Which of the 13 crystals that contain selenium has a minimum direct gap of 4.02 eV, to within 0.10 eV? Calculations with PBE in CP2K 2026.2 answer this, taking one candidate at a time. The atomic positions and cell shapes come from an earlier relaxation with PBEsol. Known mean atomic mass of the candidates:

```
candidate   structure  mean atomic mass (u)
VCu3Se4         P-43m                 69.68
Pb5SeS4          R-3m                124.32
OsSbSe         P2_1/c                130.32
ZnSeO3           Pbca                 38.47
WSeO6            P2_1                 44.85
ZrHfSe4        P2_1/m                 97.60
Sc4ZnCdSe8         C2                 70.67
CsBSe3         P2_1/c                 76.13
Mg2SeS             Cm                 39.91
Cd4HgSe4S         R3m                 99.82
Cd3Se3O10        P2_1                 45.88
ZrHf3Se8         Amm2                104.87
ZnSe         wurtzite                 72.18
```

For crystals that contain selenium, earlier results indicate that the minimum direct gap is mostly smaller where the mean atomic mass is higher. The search uses this as a guide.

Calculation begins with OsSbSe, which gives 1.27 eV. Too low. Next: VCu3Se4, with a lower mean atomic mass (69.68 u). Result: 1.25 eV. The result for VCu3Se4 moved away from the target, contrary to the rule of thumb, so the mean atomic mass does not determine the outcome alone. The search continues. Since the value lies below the target, ZnSeO3 is chosen for its lower mean atomic mass of 38.47 u. It yields 4.06 eV. This is the crystal sought. The search is complete after three runs.